## Crystals of space group Cm: looking for a given volume per atom

Using r2SCAN in the unnamed plane-wave code, we calculate the volume per atom of candidates from a set of 14 crystals of space group Cm, one at a time, until one lies within 0.70 Å³ of 20.45 Å³.

For every candidate, the mean atomic mass is known beforehand and listed here.

| candidate | mean atomic mass (u) |
|---|---|
| Al5NiCu4 | 45 |
| MgHgS2 | 72 |
| SiGe3Sn2N8 | 43 |
| CdAg2PbTeS3 | 95 |
| In4SbP3 | 84 |
| ZnAg2SnSe3S | 84 |
| W5Mo2C7 | 85 |
| Zr2NbCN2 | 53 |
| Zr2HfTiN4 | 58 |
| SnPb3TeSe3 | 138 |
| ZrHfGe2O8 | 45 |
| HfNb | 136 |
| Ti2WMoO8 | 42 |
| Ti3VSi8 | 35 |

For crystals of space group Cm, earlier results suggest that the mean atomic mass and the volume per atom rise together: a higher mean atomic mass mostly means a larger volume per atom. The choice of candidate follows this rule. We start with W5Mo2C7, which gives 10.40 Å³. The value is below the target, so we go to a higher mean atomic mass. HfNb, with 136 u, gives 20.08 Å³. Its value is close enough to 20.45 Å³, which makes it the crystal we wanted. The search took two runs.